## On the pressure required for a chosen mean nearest-neighbour distance in SiSn3O8 (P2/m)

The aim is to find the pressure that brings the mean nearest-neighbour distance of SiSn3O8 (P2/m) to 1.947 Å with a tolerance of 0.002 Å. Calculations are carried out at the CHGNet 0.3.0 level in the chgnet package. The search is restricted to the discrete settings 0, 5, 10 and 20 GPa.

The first calculation, at 0 GPa, gives 1.957 Å. The result to date is too high. It is established that pressure usually brings the atoms closer together, so the search continues with 5 GPa, for which a value of 1.946 Å is obtained. Agreement with 1.947 Å is thus achieved within the tolerance, concluding the search after two runs. Interpolating between the calculated points, the target of 1.947 Å itself would be attained at about 4.55 GPa.